The biaxial strain in the (100) plane at which AuPdSn8 (C222) reaches a target density

Which biaxial strain in the (100) plane gives AuPdSn8 (C222) a density of 8.365 g/cm³, within 0.020 g/cm³? We address this with r2SCAN calculations in VASP. Calculations are available only at -3, -1.5, 0, +1.5 and +3 %.

The first run, at −1.5 %, gives 8.480 g/cm³.

The current result is too high. It is known that stretching a crystal usually lowers its density. This points to 0 %, which yields 8.375 g/cm³.

It matches 8.365 g/cm³ within the tolerance. The search ends after two runs.